## Matching a set longitudinal speed of sound across crystals of space group P6_3/mmc

This entry searches 14 crystals of space group P6_3/mmc for a longitudinal speed of sound of 8.5 km/s. A deviation of 0.3 km/s is accepted. Each candidate is calculated in turn with MACE-MPA-0 in MACE.

The mean atomic mass of each candidate is already known. The table lists it.

```
candidate  mean atomic mass (u)
C                         12.01
CuScO2                    35.12
GaRu2                     90.62
Mg2In2O5                  39.80
Zr2InSi                   81.34
La2MgPb                  127.33
PbBiO2                   112.04
NaTaO2                    58.98
CsAsO2                    59.96
BaAuBi                   181.09
Ti2AlB                    33.38
VB2                       24.19
AlCuO2                    30.63
VCu3                      60.40
```

This search draws on earlier results for crystals of space group P6_3/mmc. In those, the longitudinal speed of sound was mostly lower when the mean atomic mass was higher. The next candidate is chosen accordingly.

The search starts with AlCuO2. The result is 7.4 km/s.

This is below the target. The next candidate should have a lower mean atomic mass. The choice is C (12.01 u), which gives 16.9 km/s.

The last two results, joined by a straight line, suggest a mean atomic mass of about 28.47 u. Among those left, VB2 (24.19 u) is closest, and it gives 10.9 km/s.

No match was found. For the wanted crystal, the mean atomic mass should lie between 24.19 u and 30.63 u. This follows from the results so far and from the rule that guided the search. No candidate left untried falls between these values. The result nearest to this range was that of AlCuO2, at 7.4 km/s.